The task is to find, among 15 crystals that contain chlorine, a crystal whose minimum direct gap is 4.717 eV within 0.100 eV. Each candidate is computed in turn with PBEsol in FLEUR. Before these calculations, all structures were relaxed with a different method, r2SCAN. For every candidate, the mean atomic mass is known in advance:

| candidate | structure | mean atomic mass (u) |
|---|---|---|
| CaCl2 | fluorite | 37.0 |
| PbBrCl | P4/nmm | 107.5 |
| K2LiScCl6 | Fm-3m | 34.3 |
| PbHCl | P4/nmm | 81.2 |
| Rb2SnCl6 | Fm-3m | 55.8 |
| CsCl | rock salt | 84.2 |
| Rb2PtCl6 | Fm-3m | 64.3 |
| Rb2PbCl6 | Fm-3m | 65.6 |
| CaCl2 | rutile | 37.0 |
| Cs2GeCl6 | Fm-3m | 61.2 |
| RbK2Cl3 | Immm | 45.0 |
| Na2LiScCl6 | Fm-3m | 31.1 |
| Rb2TiCl6 | Fm-3m | 47.9 |
| Cs2NaLaCl6 | P4/mmm | 64.0 |
| LaTeCl | P4/nmm | 100.7 |

Among crystals that contain chlorine, earlier results show that the minimum direct gap is mostly smaller where the mean atomic mass is higher. This rule guides the search.

To start, we take PbHCl, which gives 2.214 eV.

As the value falls short of the target, the next candidate should have a lower mean atomic mass. This is CaCl2 (fluorite), at 37.0 u, which gives 4.735 eV.

This is the crystal we were looking for, so the search ends.